The question is simple: for which pressure does the c-axis lattice thermal conductivity at 300 K of GaCuO2 (R-3m) come to 26.46 W/(m K), within a margin of 0.20 W/(m K)? Calculations with PET-OMAD-S in UPET supply the answer. Any answer has to come from a short list, since runs are available at 0, 2.5, 5 and 10 GPa and nowhere in between.

At 0 GPa, the starting point, the result is 22.23 W/(m K). The search began at an extreme setting, and the result came out too low. That leaves settings on one side only. Trying 2.5 GPa next gives 22.27 W/(m K). The last step went the right way but not far enough, so the next run is at 5 GPa, further on. It gives 22.92 W/(m K). The change was in the right direction, though too small. Pushing on to 10 GPa gives 26.42 W/(m K). That lies within the tolerance, and no further runs are needed.